The question is at which strain along [100] under uniaxial stress the uniaxial stress of TaV2W3 (Cmmm) reaches −1.499 GPa, within 0.400 GPa. I answer it with PET-OMat-S calculations in UPET. For this check, calculations are possible at -1.5, -0.75, +0.75 and +1.5 % only, and I cannot add intermediate settings.

The first run, at +1.5 %, gives 3.384 GPa. It is known that more stretching needs more tensile stress. The value I have is too high, so I stepped to +0.75 % on the appropriate side and obtained 1.701 GPa.

A straight line through the last two runs reaches the target at about −0.68 %. The nearest available setting is −0.75 %, which gives −1.775 GPa. This value is acceptable, and I stopped the search.